The question here is the biaxial strain in the (0001) plane at which the density of La2SO2 (P-3m1) comes to 5.64 g/cm³, within 0.01 g/cm³. It is answered by calculations with r2SCAN in VASP 6.6.1. Calculations can be done at 0, +1.5, +3 and +4.5 % and at no other setting.

The first value, obtained at 0 %, is 5.73 g/cm³. It is known that stretching a crystal usually lowers its density. With the current value too high, the search continues at +3 %, which yields 5.55 g/cm³. The last two runs, joined by a straight line, point to about +1.5 %. At +1.5 %, the nearest setting available, the result is 5.64 g/cm³. This agrees with 5.64 g/cm³ to within the tolerance, and the search is complete.